**The pressure at which PdPb2 (I4/mcm) has the wanted density**

Goal: find the pressure at which PdPb2 (I4/mcm) has a density of 12.60 g/cm³ (±0.01 g/cm³). All runs used PBEsol in Quantum ESPRESSO 7.5. Runs are only available at 0, 0.5, 1 and 1.5 GPa.

The first run, at 1.5 GPa, gives 12.83 g/cm³.

So far the result is too high. Because pressure raises the density, the setting moves to 0.5 GPa, which gives 12.68 g/cm³.

A linear estimate from the last two runs points to about -0.03 GPa, so I ran the nearest setting, 0 GPa: 12.60 g/cm³.

That is close enough, so the search stops after three runs.